This entry records a search over biaxial strain in the (001) plane for GaFeCo2 (Cmmm). The target is a mean nearest-neighbour distance of 2.440 Å, within 0.001 Å, and each run is a PBEsol calculation in GPAW 26.7.0. The available runs cover 0, +1, +2 and +3 % and nothing in between.

At 0 % the result is 2.435 Å.

With the value too low, I used what is known from physics: stretching a crystal usually moves its atoms apart. That pointed me to +2 %, and the run gave 2.446 Å.

Drawing a straight line through the last two results puts the target at about +0.9 %. At +1 %, the nearest setting I can use, the result is 2.440 Å.

This result meets the target within the tolerance, and three runs were enough.